Screening crystals of space group Imm2 for a target minimum direct gap

The aim here is to find which of 8 crystals of space group Imm2 has a minimum direct gap of 0.84 eV within 0.04 eV, calculating the minimum direct gap with LDA in GPAW 26.7.0 for one candidate at a time. The geometries were taken from an earlier relaxation with PBE+D3(BJ).

Known values of the mean atomic mass for all candidates are collected in the following table.

```
candidate  mean atomic mass (u)
Zn2CdSnO4                 53.23
AlB3P2N2                  18.67
InB3P2N2                  29.65
GaB3P2N2                  24.01
AlB3P4                    22.91
AlB3N4                    14.43
AlB3As4                   44.89
HgO                      108.29
```

Among crystals of space group Imm2, a higher mean atomic mass has mostly gone along with a smaller minimum direct gap in earlier results, which served as a guide in this search.

Starting with GaB3P2N2, the calculation yields 1.78 eV. To bring the value down, the search moves to a higher mean atomic mass and takes AlB3As4 (44.89 u), which gives 0.71 eV. To raise the value, the search moves to a lower mean atomic mass and takes InB3P2N2 (29.65 u), which gives 0.81 eV. The value is close enough to 0.84 eV to identify this crystal as the one sought, after three runs.